Searching crystals of space group Cmcm that contain oxygen for a given mean nearest-neighbour distance

The aim is to find, among 12 crystals of space group Cmcm that contain oxygen, one with a mean nearest-neighbour distance of 2.0968 Å, within 0.0200 Å. Candidates are calculated one by one with PET-OMat-S in UPET. The table lists the known mean atomic mass for each candidate.

```
candidate  mean atomic mass (u)
Ti3O5                      27.9
SnPbO3                     74.8
MgSiO3                     20.1
PbBiClO2                   96.7
Gd3RuO7                    62.3
MnHO2                      22.0
Y2HfO5                     54.5
NiMoO4                     36.4
CdSeO4                     42.6
ZrAl2O5                    28.1
CaSO4                      22.7
Y3TaO7                     50.9
```

In earlier results for crystals of space group Cmcm that contain oxygen, mean atomic mass and mean nearest-neighbour distance mostly rise together. A candidate with a higher mean atomic mass is therefore expected to have a larger mean nearest-neighbour distance.

The first candidate is Y2HfO5, with a mean nearest-neighbour distance of 2.1195 Å.

The result exceeds the target, so a crystal with a lower mean atomic mass follows. Y3TaO7, with 50.9 u, gives 2.1038 Å.

A match. Search finished after two runs.